**Finding the pressure that gives ScBP2 (Amm2) a chosen volume per atom**

Calculations with PBEsol in SIESTA are used to answer one question: at which pressure does ScBP2 (Amm2) reach a volume per atom of 13.74 Å³, within 0.09 Å³? The available settings are limited to 0, 4, 8 and 12 GPa. Other settings cannot be computed.

The search begins at 8 GPa, and this run gives 14.18 Å³. Here the result is too high. Since pressure lowers the volume per atom, we can tell where to look rather than guess. The next run uses 12 GPa, and it yields 13.69 Å³. This is within the tolerance of the target, so the search ends after two runs.